For Na2VMn3O8 (R-3m), we search for the pressure that yields a mean nearest-neighbour distance of 1.9696 Å within 0.0010 Å, running PBEsol calculations in VASP. We restrict the runs to 0, 2, 4 and 8 GPa, and no intermediate settings are computed.

We begin at 4 GPa and obtain 1.9549 Å.

The value so far is too low. Since pressure usually brings the atoms closer together, the search moves to 2 GPa, which gives 1.9621 Å.

The linear estimate from the last two runs points to about -0.1 GPa. We run the nearest available setting, 0 GPa, and obtain 1.9699 Å.

The value now falls within the tolerance, which ends the search after three runs.

The runs discussed above appear in order in the following table.

```
pressure (GPa)  mean nearest-neighbour distance (Å)
4                                            1.9549
2                                            1.9621
0                                            1.9699
```